# Screening crystals that contain zirconium for a given mean nearest-neighbour distance

Among 11 crystals that contain zirconium, a crystal is sought whose mean nearest-neighbour distance is 2.72 Å ± 0.02 Å. Candidates are calculated one by one with HISS+SOC in the unnamed plane-wave code. For every candidate the mean atomic mass is available in advance:

| candidate | structure | mean atomic mass (u) |
|---|---|---|
| ZrNiSi2 | Pmn2_1 | 51.52 |
| Zr3Te2Se | Cmcm | 101.31 |
| ZrSi2 | Cmcm | 49.13 |
| ZrV2C | Cmcm | 51.28 |
| ZrS2 | Pca2_1 | 51.78 |
| ZrGe2 | Cmcm | 78.83 |
| Zr2TeSe | Amm2 | 97.25 |
| ZrTaAlC | P6_3mc | 77.79 |
| ZrSe | NiAs type | 85.10 |
| Zr4Si3Ge5 | Cm | 67.69 |
| ZrHfTi2Si4 | Pm | 59.72 |

Among crystals that contain zirconium, a higher mean atomic mass has in earlier results mostly gone with a larger mean nearest-neighbour distance. The choice of candidates follows this rule. The first candidate is Zr3Te2Se, with a mean nearest-neighbour distance of 2.81 Å. Since the value lies above the target, Zr2TeSe is chosen for its lower mean atomic mass of 97.25 u. It yields 2.77 Å. Too high. Next: ZrSe, with a lower mean atomic mass (85.10 u). Result: 2.73 Å. This crystal is the one sought, and the search ends after three runs.